### Matching a wanted effective electron mass across crystals of three elements

Which of 11 crystals of three elements has an effective electron mass of 0.46 mₑ, within 0.02 mₑ? The effective electron mass is calculated with r2SCAN+rVV10 in VASP, one candidate at a time. The crystal structures had been relaxed with r2SCAN+D3(BJ) before these calculations.

Earlier calculations give the band gap of each candidate:

| candidate | structure | band gap (eV) |
|---|---|---|
| PtSn2S6 | C2/m | 1.5 |
| H2SeO4 | P2_12_12_1 | 4.2 |
| H2SO4 | P2_12_12_1 | 7.0 |
| Mg3H4O5 | P-3m1 | 4.8 |
| WAsBr | P6_3mc | 0.8 |
| MgZnI4 | P2/m | 2.4 |
| GaInSe2 | P-3m1 | 0.9 |
| In2SeS | Pnma | 1.1 |
| GaTlS2 | P-6m2 | 0.7 |
| Al2Ge4O11 | P-1 | 2.9 |
| In8Se5S3 | Cm | 1.0 |

For crystals of three elements, earlier results link band gap and effective electron mass: where the band gap is larger, the effective electron mass is mostly larger. This trend guides the choice. First comes GaInSe2, whose effective electron mass is 0.13 mₑ. Below the target: the next choice is Mg3H4O5, with a larger band gap of 4.8 eV, giving 0.45 mₑ. The match is within the tolerance, so the search over crystals is complete.